The search covers 14 crystals that contain magnesium. Sought: an effective hole mass of 0.33 mₑ within 0.06 mₑ, calculated with LDA in CP2K, one candidate per run. Known band gap per candidate, taken from previous calculations:

<table>
<tr><th>candidate</th><th>band gap (eV)</th></tr>
<tr><td>Mg3Cd5Te6Se2 (R3m)</td><td>0.560</td></tr>
<tr><td>CaMgGaAgSe4 (I-4)</td><td>1.253</td></tr>
<tr><td>Mg4TeSe3 (R3m)</td><td>1.324</td></tr>
<tr><td>MgScGaO4 (R3m)</td><td>3.250</td></tr>
<tr><td>MgTi2GeO6 (R3)</td><td>1.469</td></tr>
<tr><td>MgSiO3 (Pnma)</td><td>5.971</td></tr>
<tr><td>MgMn3S4 (P-4m2)</td><td>1.022</td></tr>
<tr><td>Mg2Zn3Se5 (R3m)</td><td>1.416</td></tr>
<tr><td>Mg3ZnO4 (R-3m)</td><td>3.236</td></tr>
<tr><td>Mg2SeS (Cm)</td><td>2.567</td></tr>
<tr><td>Mg2SiSnN4 (I-4)</td><td>2.560</td></tr>
<tr><td>Mg3Zn5Te2Se6 (P1)</td><td>1.082</td></tr>
<tr><td>MgCd4Te5 (R3m)</td><td>0.880</td></tr>
<tr><td>MgHgS2 (P3m1)</td><td>0.600</td></tr>
</table>

The choice of candidate relies on earlier results for crystals that contain magnesium, in which a larger band gap mostly came with a larger effective hole mass.

Run 1: MgSiO3. Result 1.41 mₑ.

The result is too high. The next candidate is MgScGaO4, with a smaller band gap of 3.250 eV. It gives 1.40 mₑ.

A smaller band gap should lower the result. Candidate Mg2SiSnN4 (2.560 eV) gives 1.06 mₑ.

Straight-line estimate: band gap 1.079 eV. Next: Mg3Zn5Te2Se6, at 1.082 eV. Result 0.29 mₑ.

This crystal is the one sought. Search complete.